Search over strain along [010] under uniaxial stress for a target volume per atom of WMo3Te8 (Imm2)

Calculations with rev-vdW-DF2 in VASP are used to find the strain along [010] under uniaxial stress at which the volume per atom of WMo3Te8 (Imm2) comes to 25.912 Å³, within 0.050 Å³. Runs are possible at -2.4, -1.2, 0, +1.2 and +2.4 % and at no other settings.

A first run was made at 0 %, giving 25.374 Å³.

The value obtained so far is too low. Since stretching a crystal usually gives it more volume, the next run is made with +2.4 %, which gives 25.905 Å³. This agrees with the target of 25.912 Å³ within the tolerance. The search is therefore completed, after two runs.